Calculations with rev-vdW-DF2 in VASP show at which biaxial strain in the (0001) plane the volume per atom of MoTe2 (P6_3/mmc) comes to 24.7 Å³, within 0.1 Å³. Only the settings -1.5, -0.75, 0, +0.75 and +1.5 % are available for runs.

The search begins at 0 %, with a result of 25.4 Å³. A value that is too high calls for a change of setting. Since stretching a crystal usually gives it more volume, the change went toward -1.5 %. This gave 24.8 Å³. The value falls within the tolerance. The search took two runs in all.